Calculations with MACE-MPA-0 in MACE are used to find the pressure at which the volume per atom of HfSi2O6 (C222) comes to 15.69 Å³, allowing a deviation of 0.30 Å³. Only the settings 0, 5, 10 and 20 GPa are accessible to calculation.

The initial run is made at 5 GPa. It gives 16.30 Å³. At this stage the result is too high. It is known that pressure lowers the volume per atom, and the search therefore moves to 20 GPa, where the value is 10.38 Å³.

The runs at 5 GPa and 20 GPa enclose the target. At 10 GPa, lying between these settings, the value is 15.53 Å³. It agrees with the target of 15.69 Å³ within the tolerance, which concludes the search. Exactly 15.69 Å³ would, on interpolation between the runs, correspond to a setting of about 8.96 GPa.